Using VASP 6.6.1 with PBEsol, we search for the biaxial strain in the (001) plane at which the mean nearest-neighbour distance of GeSnO4 (Cmmm) equals 1.934 Å to within 0.001 Å. Keep in mind that runs are possible at -0.5, 0, +0.5 and +1 % and at no other settings.

The first run, at 0 %, gives 1.929 Å. We know that stretching a crystal usually moves its atoms apart. With the current value too low, this points to +1 % as the next setting, and the run there gives 1.938 Å. A linear estimate from the last two runs points to about +0.56 %. The nearest setting we can use is +0.5 %, and it gives 1.934 Å. With this, the target of 1.934 Å is met within the tolerance, and we stop.

The following table gathers every run discussed so far, listed in the order in which they were performed.

| strain (%) | mean nearest-neighbour distance (Å) |
|---|---|
| 0 | 1.929 |
| 1 | 1.938 |
| 0.5 | 1.934 |